The pressure needed for a target density in Hf3Nb2C5 (R-3m)

Goal: find the pressure that brings the density of Hf3Nb2C5 (R-3m) to 11.21 g/cm³, give or take 0.02 g/cm³. Method: PET-OMAD-S, code: UPET 0.3.1. Only 0, 2.5, 5 and 10 GPa are available as settings for a run.

We start at 0 GPa and get 11.10 g/cm³. The current result is too low. It helps to recall that pressure raises the density. Following that, we moved to 2.5 GPa, with a result of 11.21 g/cm³. This is close enough to the target of 11.21 g/cm³, and the search stops after two runs.